Target: a mean nearest-neighbour distance of 2.5049 Å for VNi2 (Immm), within 0.0010 Å. Calculations with MACE-MPA-0 in MACE search over thickness of a film with (001) faces. Only the settings 3.8, 7.5, 11.3 and 15 Å are available for runs.

At 7.5 Å, the result is 2.4932 Å. This is below the target. To find the direction, a second run follows at 3.8 Å, giving 2.4764 Å. The last step went the wrong way, so 15 Å, on the other side, is next. It gives 2.5083 Å. One side of the target is at 7.5 Å, the other at 15 Å. The run at 11.3 Å, between them, gives 2.5050 Å. That meets the target of 2.5049 Å within tolerance. The search stops here, after four runs.